# Finding the share of Cu replaced by Zn that gives CaCu5 (P6/mmm) a chosen lattice parameter c

We want to find the share of Cu replaced by Zn at which CaCu5 (P6/mmm) has a lattice parameter c of 3.9229 Å, to within 0.0070 Å. The calculations are done with LDA in SIESTA 5.4.2. The runs can only be carried out at the following settings: 0, 20, 60 and 80 %.

We start at 20 % and obtain 3.9445 Å. This is too high, and one point alone does not tell us which way to move. The second run, at 60 %, gives 4.0547 Å. That moved away from the target, so the next run is at 0 %, on the other side. Result: 3.9277 Å. That is close enough to the target, and no further run is needed.

For reference, all runs are collected in the following table in the order they were carried out.

| share replaced (%) | c (Å) |
|---|---|
| 20 | 3.9445 |
| 60 | 4.0547 |
| 0 | 3.9277 |